Finding the biaxial strain in the (11-20) plane that gives Zn2CdTeS2 (P3m1) a chosen strain normal to the plane

Using PBEsol in VASP, we look for the biaxial strain in the (11-20) plane at which Zn2CdTeS2 (P3m1) reaches a strain normal to the plane of 0.46 %, allowing a deviation of 0.10 %. The calculations can only be run at the following settings: -1, -0.5, +0.5 and +1 %.

At +0.5 %, the starting point, the result is −0.48 %. As a crystal that is stretched in a plane usually gets thinner across it, and the present value is too low, the search moves towards −0.5 %. With this setting we obtain 0.52 %. Since this lies within the tolerance, no further runs are needed. In total the search took two runs.